This workflow searches 16 crystals of three elements for a mean nearest-neighbour distance of 2.645 Å, accepting results within 0.020 Å. Each candidate is calculated in turn with PET-OMat-S in UPET.

For all candidates, the mean atomic mass is available in advance:

```
candidate,structure,mean atomic mass (u)
TiVN2,R-3m,31.71
In2AsN,Pm,79.64
Nb2Al3Ir,P6_3/mmc,76.50
Ta4NiPt,I422,162.93
Co6MoSi6,P6/mmm,47.54
FeCo2Sn3,Cmmm,88.31
TiNi4W,F-43m,77.75
LaY3O6,R3,50.16
HfGa2Co2,I4/mmm,87.16
Zr3Hf2N5,C2/m,70.07
Ni4PtGe3,Pm,80.97
TaGaC2,P6_3mc,68.67
Co10NiRh5,Pm,72.66
Ge3Sn3N8,P-6,49.01
AlFe3Si,Pm-3m,44.52
GeSnC2,P-4m2,53.84
```

Among crystals of three elements, a higher mean atomic mass has mostly gone with a larger mean nearest-neighbour distance in earlier results. The search uses this to decide which candidate to try.

1. The calculation for Co10NiRh5, the first candidate, yields a mean nearest-neighbour distance of 2.500 Å.
2. As the value falls short of the target, a crystal with a higher mean atomic mass is chosen next. This is FeCo2Sn3, at 88.31 u, and the result is 2.632 Å.

That matches the target within the tolerance, and the search stops.